## Which of the crystals of space group P4/mmm has the wanted electronic permittivity

The question was which of these 13 crystals of space group P4/mmm has an electronic permittivity of 4.2, give or take 0.1. I ran the candidates one by one with PBEsol in VASP. Here is the minimum direct gap of each candidate from earlier calculations.

| candidate | minimum direct gap (eV) |
|---|---|
| SrSn2PbO6 | 2.274 |
| NaTlCl2 | 3.103 |
| YHF2 | 4.008 |
| K2PtBr4 | 1.434 |
| RbHf2InO6 | 1.611 |
| ZrHfPb2O6 | 2.370 |
| BaZrAl2O6 | 2.092 |
| NaAgBr2 | 2.512 |
| NaLiH2 | 3.757 |
| LaScAl2O6 | 2.195 |
| MgZnO2 | 2.819 |
| Rb4HCl3 | 3.447 |
| CsNaF2 | 4.143 |

Earlier results help here. For crystals of space group P4/mmm, those with a larger minimum direct gap mostly show a lower electronic permittivity. So the minimum direct gap guides the search.

The first candidate was SrSn2PbO6. Its electronic permittivity came out at 5.2.

Too high. Next was MgZnO2, with a larger minimum direct gap of 2.819 eV. The result was 4.3.

This one fits, so I stopped here.